For ZrZnAl2N4 (Pm), which pressure brings the density to 4.79 g/cm³, give or take 0.01 g/cm³? We find out by running PBEsol in VASP. Calculations can be done at 0, 3, 6 and 9 GPa and at no other settings.

Our first calculation is at 0 GPa, and it gives 4.63 g/cm³. The current value is too low. From physics, pressure raises the density, so the search moves on to 3 GPa. The result is 4.71 g/cm³. Going by a straight line through the two latest runs, the target sits at about 6.0 GPa. We run at 6 GPa and obtain 4.79 g/cm³. That meets the target, so we stop after three runs.